**Adjusting the biaxial strain in the (0001) plane to reach a target volume per atom in Si3SnC4 (P3m1)**

I looked for the biaxial strain in the (0001) plane at which Si3SnC4 (P3m1) has a volume per atom of 11.88 Å³, allowing 0.03 Å³ either way, using PET-OMat-S in UPET. Please keep in mind that the runs are restricted to 0, +1, +2 and +3 %.

The calculation at +2 %, the first of the series, gave 12.31 Å³.

With the result too high, I relied on the fact that stretching a crystal usually gives it more volume. That points towards 0 %, which gave 11.90 Å³. With this result the target is met within the tolerance, after two runs.